For SiGeSnN4 (Pm), I want the biaxial strain in the (001) plane that puts the band gap at 1.558 eV, within 0.006 eV. The runs use PBE+D3(BJ) in GPAW. The calculations start from structures previously relaxed with PBE. Runs were possible only at -2, -1, 0, +1 and +2 %, so the answer is limited to these settings.

My first run is at 0 % and yields 1.511 eV.

That is too low, and from one run I cannot tell which way to go, so I make a second run at +1 %. It gives 1.454 eV.

A linear estimate gives about -0.8 %. The nearest setting to that is -1 %, where the result is 1.545 eV.

The direction was right, the step too small. At -2 %, further on, I get 1.561 eV.

That is close enough to the target of 1.558 eV, and the search ends here.

Exactly 1.558 eV would correspond to about -1.81 %, interpolated between the runs.